Which of 12 crystals that contain aluminium reaches an estimated Vickers hardness of 5.5 GPa, within 0.1 GPa? To answer this, I computed the estimated Vickers hardness of one candidate at a time with PBE in VASP.

Table 1 lists the formation energy of each candidate, taken from earlier calculations.

| candidate | structure | formation energy (eV/atom) |
|---|---|---|
| AlIn2As2P | P3m1 | -0.30 |
| Al4InSb5 | R3m | -0.14 |
| Al2GaAs2P | I-4m2 | -0.48 |
| Al6As3PN2 | P31m | -0.55 |
| Al2In2As3P | Pmm2 | -0.36 |
| Al4InSb5 | Imm2 | -0.15 |
| Al2AsP | P3m1 | -0.55 |
| AlGaB2N4 | Pm | -0.67 |
| Al4As3P | Cm | -0.52 |
| Al5GaAs4P2 | Cm | -0.50 |
| Al2SbAs | Pmc2_1 | -0.30 |
| Al4SbAs3 | P-43m | -0.38 |

I chose candidates using a trend seen in earlier results for crystals that contain aluminium: those with a higher formation energy mostly have a lower estimated Vickers hardness.

The search opened with Al6As3PN2, which yielded 7.4 GPa. The value exceeds the target. I therefore chose a candidate with a higher formation energy, namely Al2GaAs2P (-0.48 eV/atom), and obtained 6.4 GPa. A linear estimate from the last two results places the target near a formation energy of -0.42 eV/atom. The nearest remaining candidate is Al4SbAs3, with -0.38 eV/atom, which gave 5.5 GPa. This agrees with 5.5 GPa within the tolerance, so no further candidates needed to be examined.